In this example, runs with PBE in CP2K are made at different settings of pressure until the mean nearest-neighbour distance of Ba2Hf2Te3Se3 (P-6m2) lies within 0.0030 Å of 2.9499 Å. Only the settings 0, 1, 2, 3 and 4 GPa can be computed.

A first calculation at 0 GPa gives 2.9665 Å. So far the value is too high. It is known that pressure usually brings the atoms closer together. The search therefore moves to 2 GPa, with the result 2.9386 Å. From a linear estimate based on the last two runs, the target should be reached at roughly 1.2 GPa. The nearest available setting is 1 GPa, so the next run is made there. It gives 2.9518 Å. This meets the target of 2.9499 Å within the tolerance. The search is complete.